Calculations with PBEsol in GPAW were used to determine at which pressure the minimum optical phonon frequency of Ca3PbO (Pm-3m) came to 99.52 cm⁻¹, within 0.80 cm⁻¹. Runs were possible at 0, 1, 2 and 3 GPa and at no intermediate or further settings.

At 0 GPa, the first run gave 87.13 cm⁻¹.

Since the first run was at the limit of the range and gave too low a value, every remaining candidate lay on one side of it. The following run used 2 GPa and returned 99.05 cm⁻¹.

That value was close enough to 99.52 cm⁻¹, and no further runs were made. In total the search took two runs.